## Finding the biaxial strain in the (001) plane at which Si3Ge3N8 (Imm2) attains a chosen volume per atom

This section concerns the biaxial strain in the (001) plane needed for the volume per atom of Si3Ge3N8 (Imm2) to reach 8.93 Å³, within a tolerance of 0.02 Å³. I ran PET-OMAD-S calculations in UPET at successive settings. Calculations can be carried out only at the following settings: -2, -1, 0, +1 and +2 %.

My first run used 0 % and gave a value of 9.10 Å³.

Given that stretching a crystal usually gives it more volume, and that the value so far was too high, the appropriate next setting was -2 %. At this setting I found 8.88 Å³.

The target lies between the results at -2 % and 0 %, so I next ran at -1 %, between the two, and obtained 8.99 Å³.

No available setting reached the target. The neighbouring settings -2 % and -1 % gave results on either side of 8.93 Å³, but neither fell within the tolerance. The closer of the two was -2 %, with 8.88 Å³, and a linear interpolation between them places the target at about -1.5 %.